The aim here is to find the share of Si replaced by Sn at which the density of GeSiC2 (P-4m2) reaches 5.76 g/cm³, within 0.09 g/cm³. Calculations with PBEsol in the unnamed code provide the answer. Because runs can only be performed at 0, 25, 50, 75 and 100 %, the question comes down to choosing among these settings.

To begin with, a run at 100 % gives 6.46 g/cm³. The search began at the edge of the range, where the result turned out too high. That narrowed the options to settings on one side only, and the following run, with 75 %, gives 6.11 g/cm³. A straight line through the last two runs reaches the target at about 50 %. The nearest available setting is 50 %, which gives 5.71 g/cm³. The result sits close enough to the target to count as a hit, and the search finishes after three runs.